Question: at which strain along [110] under uniaxial stress does the volume per atom of CeCdCuO4 (I4mm) reach 12.548 Å³, within 0.006 Å³? Calculations with r2SCAN in VASP are used to answer it. For this search, runs are limited to 0, +0.5, +1 and +1.5 %.

The first run, at 0 %, gives 12.535 Å³.

With the result too low, the search turns to the side indicated by physics: stretching a crystal usually gives it more volume. Accordingly, +1 % is run next and returns 12.593 Å³.

The target lies between the results at 0 % and +1 %, so the next run is at +0.5 %, between them. It gives 12.564 Å³.

No available setting meets the target. The neighbouring settings 0 % and +0.5 % give results on either side of 12.548 Å³, both outside the tolerance. Closest is 0 %, with 12.535 Å³. Linear interpolation between the two places the target at about +0.22 %.